Goal: a transverse strain of -0.297 % for Cu5AgCl6 (P3m1), within 0.060 %, by adjusting the strain along [11-20] under uniaxial stress. Calculations: LDA, VASP. The only settings available for runs are -1.5, -0.75, +0.75 and +1.5 %.

I began with +1.5 % and got -0.607 %. The result so far is too low. Since a crystal that is stretched in one direction usually shrinks across it, I moved to -0.75 %, which gives 0.299 %. From a linear estimate over the last two runs, the target should be near +0.73 %. The nearest setting I can use is +0.75 %: -0.303 %. That is within the tolerance, so the search ends here.